For In2TeC (R3m), the aim is a volume per atom of 24.71 Å³, within 0.08 Å³. The question is what biaxial strain in the (0001) plane gets there, and PBEsol calculations in SIESTA 5.4.2 answer it. Here the choice is restricted: a run can be set up at -2, -1, 0, +1 and +2 %, but nowhere else.

The first run, at +1 %, gives 25.25 Å³.

The result so far is too high, and physics points the way: stretching a crystal usually gives it more volume. Moving accordingly to -1 % gives 24.49 Å³.

By a linear estimate from the last two runs, the target lies near -0.4 %. The run at 0 %, the nearest setting available, gives 24.87 Å³.

Here the search comes up empty. Results for the neighbouring settings -1 % and 0 % enclose the target of 24.71 Å³, but both miss the tolerance. Closest is 0 %, at 24.87 Å³, and a straight line between the two results meets the target near -0.4 %.

The table below lists every run described above, in the order in which it was made.

```
strain (%)	volume per atom (Å³)
1	25.25
-1	24.49
0	24.87
```